At which biaxial strain in the (110) plane does ZrO2 (P4_2/nmc) attain an in-plane stress of 9.46 GPa within 1.00 GPa? I address this question with PET-OMat-S in UPET 0.3.1. I could only run calculations at -3, -1.5, +1.5 and +3 %, so the answer is restricted to these settings.

At -3 %, the first calculation yields -12.98 GPa. At this point my result was too low. It is known that more stretching needs more tensile stress, so the next setting I chose was +1.5 %, and it yielded 4.89 GPa. Following a straight line through the last two runs, the target should lie near +2.7 %. The nearest available setting, +3 %, gives 8.79 GPa. This is close enough to 9.46 GPa to meet the tolerance, and I stopped there.